### Screening crystals of two elements for a given elastic constant C33

Among 12 crystals of two elements, which has an elastic constant C33 of 177.9 GPa, within 20.0 GPa? To find out, we calculated the elastic constant C33 of one candidate at a time with PET-MAD-S 1.6+D3(BJ) in UPET 0.3.1.

From earlier calculations, the volume per atom of each candidate is known. We list these values here.

| candidate | volume per atom (Å³) |
|---|---|
| InN (wurtzite) | 15.4 |
| AlP (R-3m) | 21.0 |
| SiSe2 (I-42d) | 25.3 |
| ZnTe (R3m) | 28.0 |
| HfO2 (P4_2/nmc) | 11.0 |
| GeC (P3m1) | 11.8 |
| AuBr (P4_2/ncm) | 27.3 |
| ZrSe2 (CdI2 type) | 25.4 |
| AlSb (wurtzite) | 29.1 |
| MgCl2 (R-3m) | 22.1 |
| BP (R-3m) | 11.5 |
| GaN (wurtzite) | 11.3 |

The choice is guided by earlier results for crystals of two elements: those with a larger volume per atom mostly have a lower elastic constant C33.

A first calculation for GaN gives 387.1 GPa. This is above the target, so we turned to AlP, whose volume per atom of 21.0 Å³ is larger. Its result is 190.1 GPa. This crystal therefore meets the requirement, and no further candidates need to be calculated.